**Sc2TaNbO8 (Pnc2): control of the minimum direct gap by variation of the biaxial strain in the (001) plane**

Calculations with PBEsol, performed in VASP, are used to find the biaxial strain in the (001) plane that brings the minimum direct gap of Sc2TaNbO8 (Pnc2) to 3.000 eV within 0.010 eV. Only the settings -1.2, 0, +1.2 and +2.4 % could be sampled in the runs.

The initial run is performed at 0 % and gives 3.086 eV.

A second run is required because the first value lies above the target and a single point does not indicate the direction. At +2.4 %, 2.946 eV is obtained.

A linear estimate from the last two runs places the target at about +1.5 %. The calculation is therefore performed at +1.2 %, the closest available setting, and yields 3.002 eV.

The result therefore agrees with the target of 3.000 eV within the tolerance, so no further runs were made. In total, three runs were required.